### A screen of crystals of space group P3m1 that contain selenium by lattice parameter a

The aim is to find, among 12 crystals of space group P3m1 that contain selenium, a crystal whose lattice parameter a is 4.37 Å to within 0.02 Å. Candidates were calculated one after another using SevenNet-l3i5 in SevenNet. The table below lists the mean atomic mass of each candidate, which is already known.

```
candidate,mean atomic mass (u)
Hg3SeS2,124
MgHgSe2,96
HgCdSe2,118
Zn3SeS2,57
Mg2SeS,40
Cd4SeS3,78
BeCd5Se3S3,75
Be2Hg2SeS3,74
Zn4SeS3,55
ZnCdTeSe,96
Cd3SeS2,80
Cu3Se2S,63
```

In earlier results for crystals of space group P3m1 that contain selenium, crystals with a higher mean atomic mass have mostly shown a larger lattice parameter a. This observation is used to choose among the candidates.

1. The value obtained for Cd3SeS2, the starting candidate, is 4.26 Å.
2. As the result falls short of the target, the search moves to a higher mean atomic mass. The next candidate, MgHgSe2 (96 u), yields 4.36 Å.

The result falls within the tolerance, so this crystal is the one that was looked for, and the search ends after two runs.